Goal: a band gap of 0.731 eV, within 0.060 eV. Candidates: 13 crystals that contain indium. Method: PBE in VASP, one candidate per run. Earlier calculations give the volume per atom of each candidate:

```
candidate,structure,volume per atom (Å³)
Al2GaIn3As4P2,C2,25.39
CuInS2,P3m1,21.95
AlInBiSb,R3m,34.89
InAlN2,Pna2_1,13.05
InBP2,P-4m2,18.07
Li4InAgSn2,R-3m,18.63
Sc4GaIn2N7,Imm2,11.76
Sc4AlInIr2,Pmmm,19.16
Al3GaIn4N8,Pm,13.35
InCu2BiSb2,R3m,24.28
Al5GaIn2O12,P1,11.09
Al5InSb5As,Cm,29.96
InBi,P4/nmm,31.30
```

Among crystals that contain indium, earlier results link volume per atom and band gap: those with a larger volume per atom mostly have a smaller band gap. This helps us pick.

1. We calculate Sc4GaIn2N7 first. It gives 1.114 eV.
2. Since the result is too high, we choose a crystal with a larger volume per atom. This is Al3GaIn4N8, at 13.35 Å³. Its result is 0.734 eV.

This is the crystal we wanted. It took two runs.